# Which strain along [010] under uniaxial stress gives In5AsP4 (Imm2) the required volume per atom

We search for the strain along [010] under uniaxial stress that brings the volume per atom of In5AsP4 (Imm2) to 26.64 Å³ within 0.04 Å³, using SevenNet-l3i5 in SevenNet. We can run calculations only at -3, -1.5, 0, +1.5 and +3 %.

A first calculation at 0 % returns 27.04 Å³. The current result is too high, and stretching a crystal usually gives it more volume. The search therefore tries -1.5 % next and obtains 26.84 Å³.

From the last two runs, a linear estimate gives about -3.0 %. The closest setting is -3 %, and it gives 26.63 Å³. This lies within the tolerance around the target of 26.64 Å³, so the search stops after three runs.